At which strain along [100] under uniaxial stress does the uniaxial stress of NiGe (Pnma) reach -1.393 GPa, within 0.300 GPa? We answer this with r2SCAN calculations in the unnamed plane-wave code. Calculations are available only at -1.6, -0.8, +0.8 and +1.6 %.

The first run, at -1.6 %, gives -2.619 GPa. The result so far is too low. Given that more stretching needs more tensile stress, -0.8 % is run next and yields -1.398 GPa. The result lies within tolerance, so the search stops after two runs.